# Search over biaxial strain in the (001) plane for a chosen volume per atom of TiSi (Cmmm)

Search over biaxial strain in the (001) plane for TiSi (Cmmm): the volume per atom should come to 13.806 Å³ within 0.040 Å³. Calculations: PET-OMAD-S, UPET 0.3.1. Runs are limited to -4.5, -3, -1.5 and 0 %.

The first run, at 0 %, gives 14.093 Å³.

So far the result is too high. Because stretching a crystal usually gives it more volume, the search moves to -1.5 %. The result there is 13.818 Å³. That lies close enough to the target of 13.806 Å³, and the search stops here after two runs.